The question is at which pressure the volume per atom of Cs2O (R-3m) reaches 27.77 Å³, within 0.30 Å³. We answer it with r2SCAN calculations in VASP. We can only run the calculation at a fixed set of settings, namely 0, 2, 4 and 6 GPa.

Our first setting is 0 GPa, and it gives 34.37 Å³. The value so far is too high. We know that pressure lowers the volume per atom, so the next setting should lie on the side that corrects this. That points to 4 GPa, which gives 28.32 Å³. The last step helped but didn't get us there, so we push on to 6 GPa, which gives 26.98 Å³. Here we run out of settings. The target, 27.77 Å³, falls between the results for 4 GPa and 6 GPa, which sit next to each other in the list, yet both miss the tolerance. The nearest is 4 GPa with 28.32 Å³, and a linear estimate between them puts the target at roughly 4.8 GPa.